Selecting from crystals of space group Cm that contain nitrogen by formation energy

This section searches 12 crystals of space group Cm that contain nitrogen for one with a formation energy of −0.716 eV/atom, within 0.060 eV/atom, calculating one candidate at a time with r2SCAN in VASP 6.6.1. The table below lists the volume per atom of each candidate, taken from earlier calculations.

| candidate | volume per atom (Å³) |
|---|---|
| NbV3N5 | 9.9 |
| AlIn4As4N | 23.8 |
| In4SbPN2 | 22.2 |
| Al2GaIn3N6 | 13.0 |
| Zr2HfTi3N6 | 10.8 |
| Y2Sc3Al3N8 | 11.5 |
| AlGaPN | 15.1 |
| YScIn2N4 | 12.9 |
| AlIn2AsN2 | 17.5 |
| Ga4P3N | 18.0 |
| TaNb5N6 | 10.9 |
| Hf8C3N3 | 13.6 |

Since earlier results for crystals of space group Cm that contain nitrogen show a higher formation energy mostly where the volume per atom is larger, the candidates are chosen with this in mind.

A first calculation, for Ga4P3N, yields a formation energy of −0.256 eV/atom. Too high. Moving to a smaller volume per atom, the next choice is AlGaPN (15.1 Å³), which yields −0.683 eV/atom. This is the crystal that was looked for, and the search ends here.